# Finding the share of As replaced by Sb that gives AsN (single layer) a specified lattice parameter a

At which share of As replaced by Sb does the lattice parameter a of AsN (single layer) come to 3.043 Å, within 0.020 Å? Calculations with PET-OMat-S, carried out in UPET, are used to answer this. Runs are possible at 0, 25, 50, 75 and 100 %, and at no intermediate or other setting.

The initial calculation at 75 % yields 3.218 Å. As the value exceeds the target and one point gives no direction, a second calculation is carried out at 100 %. It yields 3.301 Å. A linear estimate from the last two results places the target at about 22 %. The closest setting available, 25 %, gives 3.040 Å. This is within the tolerance, and the search ends here.

The runs described above are listed in the table below, in the order in which they were carried out.

| share replaced (%) | a (Å) |
|---|---|
| 75 | 3.218 |
| 100 | 3.301 |
| 25 | 3.040 |